We sought to identify which of 11 indium-doped crystals has a maximum gap near the Fermi level of 0.61 eV, to within 0.10 eV, by calculating the maximum gap near the Fermi level of one candidate at a time with PBE in VASP 6.6.1.

For reference, the previously calculated distance to the site's neighbours of each candidate is given in the table.

| candidate | crystal structure | defect | mean distance to neighbours (Å) |
|---|---|---|---|
| PtSnSe4 | Imma | In-doped, cell of 24 atoms | 2.7915 |
| MgTe | wurtzite | In-doped, cell of 36 atoms | 3.0075 |
| AlN | wurtzite | In-doped, cell of 48 atoms | 2.1214 |
| LiSi2N3 | Cmc2_1 | In-doped, cell of 36 atoms | 2.0813 |
| Ge3N4 | I-43d | In-doped, cell of 28 atoms | 2.0998 |
| Zn4TeSe3 | P-43m | In-doped, cell of 32 atoms | 2.7887 |
| Zn2GeSnO6 | R3 | In-doped, cell of 40 atoms | 2.1560 |
| ZrTi2Pb3O9 | P4mm | In-doped, cell of 30 atoms | 2.0842 |
| CdAl2O4 | spinel | In-doped, cell of 28 atoms | 2.1170 |
| Mg2ZnCd3Te6 | C222 | In-doped, cell of 24 atoms | 2.9623 |
| Zn2Cd3HgS6 | Cm | In-doped, cell of 36 atoms | 2.5195 |

Earlier data for indium-doped crystals suggest that the distance to the site's neighbours and the maximum gap near the Fermi level vary in opposite directions: where the distance to the site's neighbours is larger, the maximum gap near the Fermi level is mostly smaller. The choice of candidates followed this pattern.

We began with In-doped Zn2GeSnO6, for which the maximum gap near the Fermi level was calculated to be 1.14 eV.

The result lies above the target. The next candidate, In-doped Zn2Cd3HgS6, has a larger distance to the site's neighbours (2.5195 Å) and gave 0.81 eV.

A linear estimate based on the two latest results puts the target near a distance to the site's neighbours of 2.7398 Å. The nearest remaining candidate is In-doped Zn4TeSe3, with 2.7887 Å, which yielded 0.58 eV.

This crystal thus satisfies the target of 0.61 eV and concludes the search.